The task is to find, among 10 crystals of space group P4/nmm that contain bismuth, one with a formation energy of -0.489 eV/atom, give or take 0.070 eV/atom. Each candidate is calculated in turn with r2SCAN in VASP. Earlier calculations already give the volume per atom of each candidate. The table below lists them.

```
candidate   volume per atom (Å³)
KZnBi                       30.7
BiOF                        14.5
CsZnBi                      36.0
RbZnBi                      33.2
BaNaZrBiO6                  14.5
CaCdBiF                     22.8
NaMgBi                      28.6
MgHgBi                      26.3
CaMgBiF                     22.4
NaZnBi                      25.7
```

The choice of candidates draws on a trend seen in crystals of space group P4/nmm that contain bismuth. There, a larger volume per atom mostly goes with a higher formation energy.

1. Starting with CaCdBiF, we get -1.777 eV/atom.
2. That is too low, so the next candidate should have a larger volume per atom. The choice is KZnBi, whose volume per atom is 30.7 Å³. It gives -0.351 eV/atom.
3. Following a straight line through the last two points leads to a volume per atom of about 29.9 Å³. Among the remaining crystals, NaMgBi is closest, at 28.6 Å³. It yields -0.534 eV/atom.

This crystal matches -0.489 eV/atom closely enough. The search is over.